We're looking among 13 crystals that contain strontium for one with a heat capacity at 300 K of 24.9 J/(K·mol of atoms), give or take 0.1 J/(K·mol of atoms). Each candidate is calculated with PBEsol in VASP, one after the other. Earlier calculations give us the mean nearest-neighbour distance for each candidate. They are collected here:

```
candidate        structure  mean nearest-neighbour distance (Å)
BaSr2Al3Si3H3           R3                                 2.12
SrCaGa8               Cmmm                                 2.68
Sr3CaF8              Pm-3m                                 2.42
SrPd2Si2            I4/mmm                                 2.62
Sr3PbF8              Pm-3m                                 2.50
SrLi             CsCl type                                 3.63
SrCd2P2              P-3m1                                 2.71
Sr2IN                 R-3m                                 2.83
SrRh2          cubic Laves                                 2.85
Sr2BrN                R-3m                                 2.76
Sr4Se3S              Pm-3m                                 3.08
SrGe2            CdI2 type                                 2.76
Sr2Ge                 Pnma                                 3.18
```

We can lean on what is known for crystals that contain strontium. There, those with a larger mean nearest-neighbour distance have mostly shown a higher heat capacity at 300 K, and this guides the choice.

1. For the first run we take BaSr2Al3Si3H3 and get 18.5 J/(K·mol of atoms).
2. The value is below the target, so we move to SrLi, with its larger mean nearest-neighbour distance of 3.63 Å. It gives 25.1 J/(K·mol of atoms).
3. We're over the target, so the next candidate should have a smaller mean nearest-neighbour distance. Sr2Ge has 3.18 Å, and it comes out at 24.9 J/(K·mol of atoms).

This is close enough to the target of 24.9 J/(K·mol of atoms), so the search can stop with this crystal.